### Controlling the density of GeSb2Te3Se (Imm2) through the pressure

To determine the pressure at which GeSb2Te3Se (Imm2) attains a density of 5.930 g/cm³, within 0.030 g/cm³, a series of PET-OMat-S calculations was carried out in UPET. Only the settings 0, 1, 2 and 3 GPa can be examined, as the runs are restricted to these values.

The value obtained at 0 GPa, the starting point, is 5.662 g/cm³. It is known that pressure raises the density. As the result so far was too low, the search continued with 2 GPa, yielding 6.140 g/cm³. A straight line through the last two results reaches the target at about 1.1 GPa. The nearest available setting is 1 GPa, which gives 5.925 g/cm³. This lies within the tolerance, and the search ended there.

The runs described above are listed in the following table in the order in which they were carried out.

\begin{tabular}{lr}
\hline
pressure (GPa) & density (g/cm³) \\
\hline
0 & 5.662 \\
2 & 6.140 \\
1 & 5.925 \\
\hline
\end{tabular}